At which biaxial strain in the (001) plane does the strain normal to the plane of TaNbP2 (Imm2) come to −0.946 %, within a tolerance of 0.200 %? Calculations with PBE, carried out in VASP, are used to answer this. Runs were possible at -2, -1, +1 and +2 % only, and the discussion below is confined to these settings.

A first run is made at +2 %, yielding −1.852 %. At −1 %, the calculation gives 0.969 %. This setting was selected because the preceding value was too low and because a crystal that is stretched in a plane usually gets thinner across it.

The straight line defined by the last two results crosses the target at roughly +1.0 %. The run at +1 %, the nearest setting, gives −0.899 %. The deviation from the target is within the tolerance. The search is accordingly complete after three runs.